## On the shear strain between [001] and [100] required for a given Fermi velocity of In (I4/mmm)

The aim is to find the shear strain between [001] and [100] at which the Fermi velocity of In (I4/mmm) equals 15.055 ×10⁵ m/s, within a tolerance of 0.008 ×10⁵ m/s. The calculations use PBEsol in VASP 6.6.1. The set of settings at which calculations were possible is limited to 0, +1.5, +3 and +4.5 %.

At 0 %, the initial run yields 15.159 ×10⁵ m/s. A value that is too high at an extreme setting leaves only one direction open. Accordingly, +1.5 % was examined next, and it gave 15.119 ×10⁵ m/s. A straight line through the last two results reaches the target at about +3.9 %. The nearest available setting is +4.5 %, which gives 14.996 ×10⁵ m/s. A straight line through the preceding two runs meets the target at approximately +3.1 %. Since +3 % is the nearest setting available, the calculation is made there, giving 15.055 ×10⁵ m/s. The target is thus reached within the tolerance, and the search ends here.